A series of PBEsol calculations with the unnamed plane-wave code was used to identify the share of Si replaced by Sn at which the lattice parameter a of PtSi (Pnma) comes to 5.63 Å, within 0.01 Å. Calculations are available only at the following settings: 0, 6.25, 12.5 and 25 %.

The search started at 0 % with a result of 5.59 Å. A value below the target at the limiting setting restricted the search to the settings on the opposite side. Accordingly, 6.25 % was chosen for the second run, and it gave 5.63 Å. The tolerance is thus satisfied, and the search terminates after two runs.